Here the share of Se replaced by S serves as the setting to be tuned. The goal is a lattice parameter a of 3.24 Å for MoSe2 (single layer), within 0.01 Å, as calculated with Stillinger-Weber in LAMMPS 22 Jul 2025. Each calculation must use one of the settings 0, 33.3, 66.7, 83.3 and 100 %. Settings outside this list are not available.

The first run, at 0 %, gives 3.31 Å. The first run was made at an extreme setting. Its result was too high. This left only the settings on one side as candidates. The next choice was 66.7 %, which gave 3.18 Å. A straight line through the last two runs reaches the target at about 36 %. The nearest available setting is 33.3 %, which gives 3.25 Å. The target was 3.24 Å, and this result lies within the tolerance. The search therefore ends.